## Finding a crystal with a chosen band gap among crystals of space group Pm

Among 16 crystals of space group Pm, we look for one whose band gap comes to 0.810 eV, allowing 0.200 eV either way. We calculate the band gap with HSE06 in VASP 6.6.1, one crystal at a time. The atomic positions and cell shapes come from an earlier relaxation with PBE.

The table below lists the mean atomic mass of each candidate, which is already known:

```json
[
  {"candidate": "Al4As3P", "mean atomic mass (u)": 45.46},
  {"candidate": "ScGa2InN4", "mean atomic mass (u)": 44.41},
  {"candidate": "Al8As7P", "mean atomic mass (u)": 48.21},
  {"candidate": "Ge3SnTe2SeS", "mean atomic mass (u)": 87.85},
  {"candidate": "Y4Sc2GaInN8", "mean atomic mass (u)": 46.38},
  {"candidate": "Mn2ZnCdTe4", "mean atomic mass (u)": 99.76},
  {"candidate": "Ga3AlAs4", "mean atomic mass (u)": 66.98},
  {"candidate": "ZnCd3Se2S2", "mean atomic mass (u)": 78.08},
  {"candidate": "Si3Ge3N8", "mean atomic mass (u)": 29.59},
  {"candidate": "Zn2Hg2SeS3", "mean atomic mass (u)": 88.39},
  {"candidate": "SiGe5Sb8", "mean atomic mass (u)": 97.52},
  {"candidate": "Zr2HfTiO8", "mean atomic mass (u)": 44.73},
  {"candidate": "YAl2BN4", "mean atomic mass (u)": 26.21},
  {"candidate": "LaYSc2O6", "mean atomic mass (u)": 41.37},
  {"candidate": "SiGe5P8", "mean atomic mass (u)": 45.64},
  {"candidate": "TiSnPb2O6", "mean atomic mass (u)": 67.70}
]
```

Let us use what is already known about crystals of space group Pm. For these crystals, earlier results show that a higher mean atomic mass mostly comes with a smaller band gap, and this helps us decide which candidate to try.

Our first choice is Si3Ge3N8, and the calculation gives 4.631 eV.

Since the value exceeds the target, the next candidate should have a higher mean atomic mass. The calculation for Ge3SnTe2SeS, whose mean atomic mass is 87.85 u, gives 1.027 eV.

If we draw a straight line through the last two results, it reaches the target at a mean atomic mass of roughly 91.36 u. The closest remaining candidate is Zn2Hg2SeS3 (88.39 u), which gives 0.983 eV.

Because this result is within the tolerance, this crystal is the one we were looking for.